To find which of 10 crystals of space group Imm2 reaches a minimum direct gap of 1.508 eV (within 0.080 eV), I calculated candidates one after the other using PBEsol in Quantum ESPRESSO.

For each candidate, the volume per atom is known from previous calculations:

<table>
<tr><th>candidate</th><th>volume per atom (Å³)</th></tr>
<tr><td>CsInP2S6</td><td>26.42</td></tr>
<tr><td>AlIn2Sb3</td><td>32.56</td></tr>
<tr><td>MgZn2Se2S</td><td>22.38</td></tr>
<tr><td>AlGa2SbAs2</td><td>24.69</td></tr>
<tr><td>B3SbP2</td><td>13.35</td></tr>
<tr><td>SrSi6N8</td><td>11.77</td></tr>
<tr><td>Zn2CdSe2S</td><td>23.05</td></tr>
<tr><td>BeCd2SeS2</td><td>21.72</td></tr>
<tr><td>Na2LiN3O6</td><td>12.30</td></tr>
<tr><td>MgCd2Se3</td><td>27.50</td></tr>
</table>

For crystals of space group Imm2, previous results suggest that the volume per atom and the minimum direct gap mostly move in opposite directions. Candidates with a larger volume per atom should therefore have a smaller minimum direct gap, and I chose on that basis. Starting with Zn2CdSe2S, I got a minimum direct gap of 0.964 eV. That is too low, so the next candidate needed a smaller volume per atom: BeCd2SeS2, with 21.72 Å³. It gave 1.508 eV. Since this is within the tolerance, this crystal is the answer, found after two runs.